Among 13 crystals of space group C2/m that contain sulfur, we look for a Young's modulus of 61.60 GPa. Anything within 2.00 GPa will do. The Young's modulus comes from MACE-MPA-0 calculations in MACE, done for one candidate after another. The table below lists the volume per atom for each candidate. These values come from earlier calculations.

| candidate | volume per atom (Å³) |
|---|---|
| Zn6Se5S | 18.8 |
| Li2ScBiS4 | 20.0 |
| Li2TaVGa2S8 | 19.3 |
| Mg2Zn2SiGeS8 | 19.5 |
| VWSn2S8 | 22.0 |
| LaLuTl2S4 | 27.8 |
| Li2ScSbS4 | 19.4 |
| ZnTl2SiS4 | 23.0 |
| Ge2SnS3 | 21.9 |
| Li5TaS5 | 18.5 |
| Li2ScAsS4 | 18.1 |
| Ba2YCu5S6 | 20.7 |
| KTl2Bi3S6 | 28.0 |

Among crystals of space group C2/m that contain sulfur, a larger volume per atom mostly goes with a lower Young's modulus. This guides our choice.

We begin with Ba2YCu5S6. Its calculated Young's modulus is 72.86 GPa.

Too high, so the next pick has a larger volume per atom. That is ZnTl2SiS4, at 23.0 Å³, and it comes out at 35.19 GPa.

Draw a straight line through the last two results. It puts the target at a volume per atom of about 21.4 Å³. Of the candidates left, Ge2SnS3 comes nearest, at 21.9 Å³. It gives 65.06 GPa.

From a straight line through the last two results, we expect the target near a volume per atom of 22.0 Å³. Among those left, VWSn2S8 is nearest, with 22.0 Å³. There we get 59.92 GPa.

This crystal meets the target, 61.60 GPa, and we stop after four runs.